For ZnHgS2 (Cm), the biaxial strain in the (010) plane is changed until the strain normal to the plane is 1.7 %, within 0.2 %. All runs are done with PBEsol in VASP. Only the values -1.5, -0.75, +0.75 and +1.5 % can be sampled in the calculations.

A first run at +0.75 % yields -0.8 %. The last value was too low. It is known that a crystal that is stretched in a plane usually gets thinner across it. This points to -1.5 % as the next setting. The run gave 1.7 %. The value is within the tolerance. No further runs are needed. The search took two runs.